Calculations with PBE, performed with GPAW 26.7.0, are used to establish at which biaxial strain in the (001) plane the density of Zn2SnPb (Pm) comes to 8.179 g/cm³ within 0.020 g/cm³. The settings open to calculation are restricted to -2, -1, 0, +1 and +2 %.

The first run, at 0 %, gives 8.261 g/cm³. The value obtained so far is too high. Since stretching a crystal usually lowers its density, the next run is made at +1 %, which gives 8.182 g/cm³. This is within the tolerance, and the search ends.